## Biaxial strain in the (0001) plane and the density of AlGaInP3 (P3m1)

The task is to find the biaxial strain in the (0001) plane that brings the density of AlGaInP3 (P3m1) to 3.84 g/cm³. A deviation of up to 0.01 g/cm³ is accepted. We use PET-OMAD-S+D3(BJ) in UPET. We can compute results at -2, -1, 0, +1 and +2 %, and at no other setting.

The first run, at 0 %, gives 3.95 g/cm³. A value that is too high calls for a change of setting. Since stretching a crystal usually lowers its density, the change went toward +2 %. This gave 3.84 g/cm³. The value falls within the tolerance. The search took two runs in all.